Which of 10 crystals that contain antimony has a Debye temperature of 271.13 K, within 7.00 K? To answer this, we calculated the Debye temperature of the candidates one at a time, with PET-OMAD-S in UPET 0.3.1. The following table lists the candidates together with their mean atomic mass, known in advance.

| candidate | structure | mean atomic mass (u) |
|---|---|---|
| Al2SbAs | P3m1 | 62.66 |
| CaCd2Sb2 | P-3m1 | 101.68 |
| Al4SbAs2P | Pmm2 | 51.31 |
| AlGa2InSbAs3 | Cm | 78.47 |
| AlGa4Sb4As | Cm | 86.78 |
| Mg4AgAu3Sb4 | P-43m | 106.92 |
| AlIn3Sb4 | I-42m | 107.31 |
| GaCdSbSe | R3m | 95.72 |
| Al3SbP2 | P3m1 | 44.11 |
| AlGa2InSb4 | Pmm2 | 96.04 |

For crystals that contain antimony, previous results indicate that the Debye temperature tends to be lower where the mean atomic mass is higher, and the choice of the next candidate followed this trend.

1. For Al3SbP2, the first candidate, the Debye temperature turned out to be 374.69 K.
2. With the value above the target, we moved to AlGa2InSbAs3, whose mean atomic mass of 78.47 u is higher, and found 274.97 K.

This is the crystal that was sought, so the search ended here after two runs.